Goal: the pressure at which Fe2GeP (P-6m2) has a lattice parameter c of 5.292 Å, within 0.002 Å. Calculations with PBEsol in GPAW. The settings are limited to 0, 2.5, 5, 7.5 and 10 GPa.

Start at 0 GPa, giving 5.335 Å.

Because pressure usually shortens the lattice parameters and the current value is too high, 2.5 GPa is tried next. It gives 5.322 Å.

A straight line through the last two results points to about 8.3 GPa. 7.5 GPa is the nearest setting and gives 5.301 Å.

By a linear estimate the target lies at about 9.6 GPa. Next run at 10 GPa, the nearest setting: 5.292 Å.

That meets the target of 5.292 Å within tolerance after four runs. Search complete.